A target band gap among crystals that contain carbon

This search asks which of 12 crystals that contain carbon has a band gap of 2.7 eV, within 0.1 eV. We calculate the band gap with PBE+D3(BJ) in ABINIT, one candidate at a time. Each candidate already has a volume per atom from earlier calculations. The table collects these values.

| candidate | volume per atom (Å³) |
|---|---|
| SiC (zinc blende) | 10.281 |
| CdSiCS (P3m1) | 15.427 |
| Ge2CO2 (I-4m2) | 12.185 |
| SiCO4 (Cmmm) | 7.775 |
| SiC (P6_3mc) | 10.279 |
| SnC7 (P-43m) | 8.038 |
| GeC (P6_3/mmc) | 17.709 |
| SnC (P6_3/mmc) | 22.411 |
| SiC (P6_3/mmc) | 15.855 |
| SiC (WC type) | 8.861 |
| GeC7 (P-43m) | 7.117 |
| SiC7 (P-43m) | 6.820 |

Earlier results for crystals that contain carbon show that those with a larger volume per atom mostly have a smaller band gap. This guides the choice among the candidates. For SiCO4, the first candidate, the calculation yields 2.0 eV. That is too low, so the next candidate has a smaller volume per atom: SiC7, at 6.820 Å³. It gives 2.7 eV. This is the crystal the search looks for, so the search stops.